### Matching a desired formation energy within crystals that contain molybdenum

This search goes through 10 crystals that contain molybdenum to find a formation energy of −1.1258 eV/atom within 0.0700 eV/atom. The calculations use PBEsol in VASP, one candidate at a time. The mean atomic mass is available for all candidates and appears in the following table.

```
candidate	mean atomic mass (u)
ZrHfNbMoO8 (P2)	48.9
CsGaMo2O6 (P4/mmm)	49.1
WMo3C4 (Imm2)	65.0
NbMo2 (Fmmm)	94.9
WMo (CsCl type)	139.9
ZrHf2MoN4 (P2/m)	75.0
CaMoN2 (P6_3/mmc)	41.0
TiCo4Mo (Pmma)	63.3
TiMoC2 (P4/mmm)	42.0
TaNbMo2 (C2/m)	116.4
```

Among crystals that contain molybdenum, a higher mean atomic mass mostly goes with a higher formation energy. This is known from earlier results. We use it to choose the next candidate.

Starting with WMo3C4, the result is −0.2272 eV/atom. Since the value is too high, CaMoN2 is taken next for its lower mean atomic mass of 41.0 u. The result is −1.1162 eV/atom. The crystal therefore meets the target. No further candidates were examined.